### Controlling the minimum direct gap of Al4C3 (R-3m) with the biaxial strain in the (11-20) plane: a worked exercise

The task is to find the biaxial strain in the (11-20) plane that brings the minimum direct gap of Al4C3 (R-3m) to 1.63 eV, within 0.03 eV. Each run is a calculation with PBEsol in VASP. Runs are possible only at the settings 0, +1.5, +3 and +4.5 %.

We begin at 0 %. The result is 1.92 eV. The first setting lies at the end of the range. Its value is too high. So the search continues on the one side that is left, with +1.5 %. This gives 1.82 eV. From the last two points, a straight line predicts the target at roughly +4.4 %. We choose +4.5 %, which is closest. The result is 1.42 eV. The linear estimate is +2.9 %. Of the available settings, +3 % is nearest. It yields 1.64 eV. The tolerance is met. The search took four runs.